Which of the crystals that contain tungsten has the wanted formation energy

Which of these 13 crystals that contain tungsten reaches a formation energy of -2.15 eV/atom? A miss of up to 0.09 eV/atom is allowed. We compute the formation energy of one candidate after another, using PBE in CP2K. Below is the mean nearest-neighbour distance for each candidate. These values come from earlier calculations.

```
candidate,mean nearest-neighbour distance (Å)
Zr3WSi5Ge3 (P2),2.654
VWO4 (Cmmm),1.953
Co3Ru3WMo (Pm),2.589
V2W (cubic Laves),2.612
WSe3 (P4/nmm),2.358
WMo2N3 (P-6m2),2.168
NbWO4 (I-4m2),2.002
V5W3Ge (Fmm2),2.629
WO2 (P4_2/mnm),1.973
CaWO4 (I4_1/amd),1.884
K2WBr2Cl4 (I4/mmm),2.676
Ti2WMoSe2S2 (P3m1),2.484
TiW4 (R-3m),2.727
```

In crystals that contain tungsten, mean nearest-neighbour distance and formation energy mostly move together. Those with a larger mean nearest-neighbour distance tend to have a higher formation energy. We choose with this in mind. WO2 comes first. Its formation energy is -1.90 eV/atom. That is too high. So we pick a crystal with a smaller mean nearest-neighbour distance: CaWO4, whose mean nearest-neighbour distance is 1.884 Å. It gives -2.68 eV/atom. Drawing a straight line through the last two results suggests a mean nearest-neighbour distance of about 1.944 Å. Next is VWO4, which comes nearest with 1.953 Å. It returns -2.19 eV/atom. That matches -2.15 eV/atom. The search ends after three runs.